This memo tracks a search on WO3 (Cmcm). The strain along [001] under uniaxial stress is varied until the band gap is 1.301 eV within 0.020 eV. All runs use PBEsol in GPAW 26.7.0. The crystal structures were relaxed beforehand with r2SCAN. The run grid is fixed at 0, +1.2, +2.4 and +3.6 %. Points between these settings cannot be run.

The first run is at +3.6 %. It gives 0.854 eV.

Too low on the first run, which used an end setting. The remaining settings all lie on one side. Next: +2.4 %. Result: 0.977 eV.

By a straight line through the last two results, the target lies at about −0.8 %. Closest setting: 0 %. It gives 1.306 eV.

The result is close enough to 1.301 eV. The search ends here, after three runs.